## Searching crystals that contain oxygen for a target longitudinal speed of sound

We search 13 crystals that contain oxygen for one with a longitudinal speed of sound of 6.4 km/s, within 0.1 km/s. Each candidate is calculated in turn with SevenNet-l3i5+D3(BJ) in SevenNet 0.13.0.

Below, each candidate is shown with its mean atomic mass, which is known beforehand.

```
candidate,mean atomic mass (u)
Al2GaInO6 (R3),33.5
CdGeO3 (R-3c),46.6
ScIn3O6 (R32),48.5
TiSiO4 (F-43m),23.3
NaLiTa2O6 (P4/mmm),48.8
BaCaHf2O6 (P4/mmm),63.0
CdPdO3 (Cc),53.4
Sr2NbAlO6 (P4/mmm),39.1
ScGaIn2O6 (P-6m2),44.0
ScAl2InO6 (P-3m1),31.0
AlGaIn2O6 (P-6m2),42.2
ScInO3 (R-3),41.6
YAl3O6 (R3),26.6
```

Earlier work on crystals that contain oxygen shows that their longitudinal speeds of sound mostly fall as their mean atomic masses grow, so the mean atomic mass of a candidate is a fair guide to its longitudinal speed of sound.

The first candidate is ScIn3O6, and its longitudinal speed of sound comes out as 6.2 km/s.

Since the value is too low, we move to CdGeO3, which has a lower mean atomic mass (46.6 u). The result is 6.2 km/s.

We need a higher value, so we choose ScGaIn2O6 with its lower mean atomic mass of 44.0 u. It gives 6.4 km/s.

The search ends here, since this crystal is the one sought.